## B2PN (P-4m2): finding the strain along [001] under uniaxial stress that gives a chosen uniaxial stress

Using PBEsol in Quantum ESPRESSO 7.5, I searched for the strain along [001] under uniaxial stress that brings the uniaxial stress of B2PN (P-4m2) to 2.3 GPa, within 0.5 GPa. The settings are limited to -1, -0.5, +0.5 and +1 %, so any run has to use one of them.

The first run, at +1 %, gave 4.6 GPa.

The current value is too high. More stretching needs more tensile stress, so I chose +0.5 % as the next setting. It gave 2.3 GPa. Since this lies within the tolerance, no further runs were needed. The search took two runs in total.